A series of rigid-ion Morse calculations in LAMMPS 22 Jul 2025 was undertaken to establish the strain along [0001] under uniaxial stress at which the volume per atom of Al2O3 (R-3c) lies within 0.007 Å³ of 8.243 Å³. Runs are possible at -3, -2, -1 and 0 % and at no other settings.

The initial run was made at −1 % and produced 8.291 Å³. It is established that stretching a crystal usually gives it more volume. Given that the value so far is too high, the next setting to examine is −3 %, and its result is 8.203 Å³. A linear estimate from the last two results places the target at about −2.1 %. The run was made at −2 %, the closest setting available, and yielded 8.246 Å³. The tolerance is met, and the search is accordingly closed.